On finding a specified density among crystals of space group Fm-3m

The question is which of 15 crystals of space group Fm-3m has a density of 9.7 g/cm³, within 0.5 g/cm³. The density is calculated for one candidate at a time with PET-OMat-S in UPET.

Known values of the mean atomic mass for the candidates are as follows.

```
candidate,mean atomic mass (u)
CrW3,150.88
Ta3Nb,158.94
HfZn3,93.66
RbNa3,38.61
CsK2GaCl6,49.35
HfCoF6,43.93
Ba2CdWO6,66.69
K2NaMoF6,31.11
Na2YAuCl6,54.46
Ti6AgAu,74.01
Ni3Sn,73.70
Ca6PbBiN2,68.47
Ba2LaFeO6,56.54
Sr2ZrTiO6,41.03
Ba2ZrPbO6,66.91
```

Among crystals of space group Fm-3m, a higher mean atomic mass has mostly gone with a higher density in earlier results, and the choice is made accordingly. The first candidate is K2NaMoF6, whose density comes out as 3.1 g/cm³. Being below the target, the result points to a crystal with a higher mean atomic mass. For HfZn3, with 93.66 u, the calculation gives 9.5 g/cm³. This is the crystal that was looked for, and the search stops here.